# Finding the pressure that gives W3MoSe8 (P-6m2) the wanted lattice parameter a

The task here is to find the pressure at which W3MoSe8 (P-6m2) has a lattice parameter a of 3.257 Å, allowing 0.004 Å either way. The calculations use PBE+D3(BJ) in VASP. I can only run the calculation at the following settings: 0, 2, 4 and 8 GPa.

My first run is at 0 GPa. The result is 3.280 Å. My result is too high at this point. Since pressure usually shortens the lattice parameters, the next setting should be 2 GPa. It gives 3.258 Å. With this I have reached 3.257 Å within the tolerance, after two runs in all.